The question here is what pressure brings the maximum zone-centre phonon frequency without LO shift of TiRu (CsCl type) to 245 cm⁻¹, within 1 cm⁻¹. Runs with PBEsol in VASP are used to find it. Within this data set, results can only be looked up at 0, 3, 6 and 9 GPa.

A first run is made at 0 GPa. It gives 232 cm⁻¹. The first run used a setting at one end of the available range, and its value came out too low. Only settings on one side of it remain, so the next run uses 3 GPa. It gives 238 cm⁻¹. From a straight line through the last two points, the target lies at about 6.5 GPa. The run at 6 GPa, which is closest to that, gives 245 cm⁻¹. Since this falls within the tolerance, the search is complete.